This section describes how I searched for the share of Hg replaced by Cd at which the mean nearest-neighbour distance of HgTe (zinc blende) equals 2.8105 Å within 0.0004 Å, with calculations at the PBEsol level in the unnamed code. Only 0, 25, 50, 75 and 100 % can be used as settings.

At 25 %, the first calculation yields 2.8147 Å. The first result exceeds the target. To find out which way to go, I made a second run at 75 % and obtained 2.8107 Å. That is close enough to the target of 2.8105 Å, and no further runs were needed.